### Pressure needed to reach a target volume per atom in Ca2TaBiO6 (I4/m)

For Ca2TaBiO6 (I4/m), the question is which pressure gives a volume per atom of 12.942 Å³, within 0.030 Å³. Calculations with LDA, run in VASP, are used to answer it. Keep in mind that runs exist only for 0, 2, 4 and 8 GPa, so the answer must be one of these settings.

At 0 GPa, the starting point, the result is 13.611 Å³.

Because pressure lowers the volume per atom, a result that is too high tells us which side to search on. The next run uses 2 GPa and gives 13.432 Å³.

From the last two runs, a linear estimate places the target at roughly 7.5 GPa. The next run is at 8 GPa, the closest available setting, and yields 12.961 Å³.

That result is close enough to the target of 12.942 Å³, and no further runs are needed.